I searched for the strain along [111] under uniaxial stress at which the calculated volume per atom of AlN (rock salt) equals 8.322 Å³ within 0.010 Å³. All runs used SevenNet-l3i5 in SevenNet 0.13.0. Only a fixed set of settings could be run, namely -1, 0, +1 and +2 %.

At 0 %, the first calculation yielded 8.387 Å³. It is known that stretching a crystal usually gives it more volume. Because the current value was too high, this pointed to −1 % as the next setting, and the run there gave 8.324 Å³. The result meets the target of 8.322 Å³ within the tolerance, which ended the search after two runs.